To find the biaxial strain in the (0001) plane at which BAs (wurtzite) had a minimum direct gap of 1.84 eV, within 0.05 eV, a series of PBE calculations was run in PySCF. Runs were possible at -2, -1, 0, +1 and +2 % and at no intermediate or further settings.

The first run, at -2 %, gave 2.61 eV. At the outermost setting the value was too high. This left the settings on one side only, and of these -1 % was taken next. It gave 2.36 eV. A linear estimate from the last two runs put the target at about +1.1 %, so the next run was made at the nearest available setting, +1 %. It gave 1.87 eV. The search was complete after three runs, with 1.87 eV at +1 % meeting the target of 1.84 eV.